This search targets a Young's modulus of 170.83 GPa, within 10.00 GPa, among 12 crystals of space group P6_3/mmc. Each candidate is calculated separately with PBEsol in the unnamed plane-wave code. The candidates and their mean nearest-neighbour distance, as obtained in earlier calculations, are:

```
candidate,mean nearest-neighbour distance (Å)
LaInGe,2.8735
ScTi2N,2.3164
LaZnSi,2.6849
Nb2AlN,2.3382
NbMoN2,2.1871
Zr2RuB,2.4737
Nb3AlC2,2.2899
Ta2Al3Ir,2.6210
Ta3SiC2,2.2668
TlBiS2,2.9028
Ba2Mn2As2O,2.4554
LiAgGe,2.6660
```

Prior data on crystals of space group P6_3/mmc link a larger mean nearest-neighbour distance with a lower Young's modulus in most cases. This relation directs the search.

We start with Ba2Mn2As2O, which gives 79.90 GPa. This is too low, so a crystal with a smaller mean nearest-neighbour distance follows: ScTi2N, with 2.3164 Å. It gives 174.02 GPa. With the target of 170.83 GPa met, this crystal is the one sought, found after two runs.